Out of 11 crystals that contain phosphorus, the search looks for one with a density of states near the Fermi level of 0.557 states/eV per atom ± 0.040 states/eV per atom. Each candidate is calculated in turn with WC in PySCF 2.15.1. Structural relaxation was carried out separately, with PBEsol, before the properties were computed. Listed below is the mean atomic mass of each candidate, which is known beforehand.

```json
[
  {"candidate": "MoP", "structure": "rock salt", "mean atomic mass (u)": 63.5},
  {"candidate": "Mo2AsP", "structure": "P-6m2", "mean atomic mass (u)": 74.4},
  {"candidate": "GdP", "structure": "rock salt", "mean atomic mass (u)": 94.1},
  {"candidate": "Ba2P", "structure": "R-3m", "mean atomic mass (u)": 101.9},
  {"candidate": "MoP", "structure": "zinc blende", "mean atomic mass (u)": 63.5},
  {"candidate": "MoP", "structure": "WC type", "mean atomic mass (u)": 63.5},
  {"candidate": "Nb2AsP", "structure": "P-6m2", "mean atomic mass (u)": 72.9},
  {"candidate": "InP", "structure": "I4/mcm", "mean atomic mass (u)": 72.9},
  {"candidate": "MoP", "structure": "P6_3/mmc", "mean atomic mass (u)": 63.5},
  {"candidate": "Ta2AsP", "structure": "P-6m2", "mean atomic mass (u)": 116.9},
  {"candidate": "MoP", "structure": "NiAs type", "mean atomic mass (u)": 63.5}
]
```

For crystals that contain phosphorus, earlier results indicate that mean atomic mass and density of states near the Fermi level mostly move in opposite directions. Candidates with a higher mean atomic mass are therefore expected to have a lower density of states near the Fermi level. MoP (zinc blende) is taken first. Its density of states near the Fermi level comes out as 1.074 states/eV per atom. As the result exceeds the target, the next candidate should have a higher mean atomic mass. Ba2P, with 101.9 u, yields 0.537 states/eV per atom. As the result falls within the tolerance, this crystal is the one the search was for.